Which of 10 crystals of three elements has a minimum direct gap of 1.5 eV, within 0.2 eV? Candidates are calculated one by one, using PBEsol in VASP.

Previous calculations provide the formation energy for each candidate, as follows.

```
candidate  structure  formation energy (eV/atom)
MgCdTe2        P-4m2                      -0.597
SrP2C           R-3m                      -0.007
Ga5BN6            R3                      -0.628
Ti3GeO8         Cmmm                      -2.785
YTaO4         Pmn2_1                      -3.177
CsLiGe2         Imm2                       0.152
NaBBr4          Cmcm                      -0.972
Zr2HfO6       I4/mmm                      -3.554
Ga5As4P        I-4m2                      -0.325
Zn5CdO6           R3                      -1.398
```

For crystals of three elements, previous results indicate that the minimum direct gap is mostly smaller where the formation energy is higher. The choice of the next candidate follows this trend.

Zn5CdO6 was calculated first and gives 0.4 eV. This is below the target, so a crystal with a lower formation energy was chosen next: Ti3GeO8, whose formation energy is -2.785 eV/atom. It gives 1.5 eV. That identifies the crystal sought. The search is complete after two runs.